Target: a band gap of 1.00 eV for ScInS2 (P6_3/mmc), within 0.01 eV. Variable: biaxial strain in the (10-10) plane. Method: HSE06 in the unnamed code. The set of possible settings is fixed. It consists of -1, -0.5, 0, +0.5 and +1 %.

At +0.5 %, the first run gives 0.97 eV. A second run is needed to find the direction, since the value is too low. At −0.5 % it gives 0.90 eV.

Draw a straight line through the last two results. It meets the target at roughly +0.93 %. Next run: +1 %, giving 1.00 eV. The result is close enough to the target 1.00 eV. No further run is needed.